# Finding the biaxial strain in the (0001) plane at which K3Sb2Cl9 (P321) reaches a chosen strain normal to the plane

Calculations with PBEsol in VASP are used to find out which biaxial strain in the (0001) plane brings the strain normal to the plane of K3Sb2Cl9 (P321) to −1.1 %, to within 0.2 %. It should be kept in mind that runs are possible only at -3, -1.5, +1.5 and +3 %.

Starting at −3 %, the calculated value is 2.2 %.

At this stage the value is too high. Since a crystal that is stretched in a plane usually gets thinner across it, the search moved to +1.5 %, and the calculation there gave −1.1 %. Since this lies within the tolerance, no further runs are needed.